This search looks among 12 crystals of four elements for a net spin moment per atom of 0.586 μB within 0.040 μB. Candidates are taken one by one, and each is calculated with LDA (VWN) in FLEUR. Before these calculations, all structures were relaxed with a different method, PBE. For each candidate, the density of states near the Fermi level is available from earlier calculations:

```
candidate,structure,DOS within 0.2 eV of the Fermi level (states/eV per atom)
CaTiBePb2,P4/nmm,0.82
Ba2NbRuO6,P4/mmm,0.42
NiSnPF,P4/mmm,1.14
CoAgPdPt,Pmmm,1.55
TiAlCoMo,F-43m,1.36
NbCrSiC,P4/mmm,0.67
MnFe2CoNi2,P2/m,0.87
Co2Cu4PdPt,P4mm,0.78
FeNiPtRe,Pmmm,1.42
FeNiPdPt,Pmmm,0.93
ZrRuPb2O6,C2/m,0.34
La2ScFeO6,R-3,0.53
```

Earlier results for crystals of four elements show that those with a higher density of states near the Fermi level mostly have a larger net spin moment per atom, and we use this to guide the choice. Ba2NbRuO6 is the first candidate. Its result is 0.068 μB. The result lies below the target, so we pick CaTiBePb2, whose density of states near the Fermi level of 0.82 states/eV per atom is higher. Its result is 0.196 μB. Because the last result is too low, the next choice is NiSnPF, a crystal with a higher density of states near the Fermi level (1.14 states/eV per atom). It gives 0.182 μB. NiSnPF does not follow the rule of thumb, since its result lies further from the target. So the density of states near the Fermi level is not all that counts, and the search continues. Since the result is below the target, the next candidate should have a higher density of states near the Fermi level. We choose TiAlCoMo (1.36 states/eV per atom), which gives 0.576 μB. This matches the target of 0.586 μB within the tolerance, so this crystal is the one we were looking for, found after four runs.